The question here is which of 10 crystals that contain indium has a minimum direct gap of 0.876 eV, within 0.060 eV. We calculate the minimum direct gap one candidate at a time, with revTPSS in VASP 6.6.1. The structures used here were relaxed beforehand with PBEsol. To guide the choice, here is the known mean atomic mass of each candidate.

| candidate | structure | mean atomic mass (u) |
|---|---|---|
| AlGaIn2O6 | Cm | 42.23 |
| ScAl2InO6 | R3 | 30.97 |
| AlInTeC | R3m | 70.35 |
| AlGaIn2As4 | Pm | 78.25 |
| Ga2InN3 | Cmc2_1 | 49.38 |
| Sc3AlIn2N6 | Cm | 39.63 |
| GaInCu2O4 | P-3m1 | 46.95 |
| Al4InSb5 | R3m | 83.15 |
| In2TeS | Pmn2_1 | 97.32 |
| GaIn3O6 | R3 | 51.02 |

In earlier results for crystals that contain indium, the minimum direct gap was mostly smaller where the mean atomic mass was higher. We use that to pick the next candidate.

We start with AlGaIn2As4, which gives 0.447 eV.

We need to go up, so we try AlInTeC, whose mean atomic mass of 70.35 u is lower. The calculation gives 0.460 eV.

Too low, so we pick a candidate with a lower mean atomic mass. Ga2InN3 has 49.38 u and gives 0.899 eV.

This crystal meets the target within the tolerance. The search took three runs in total.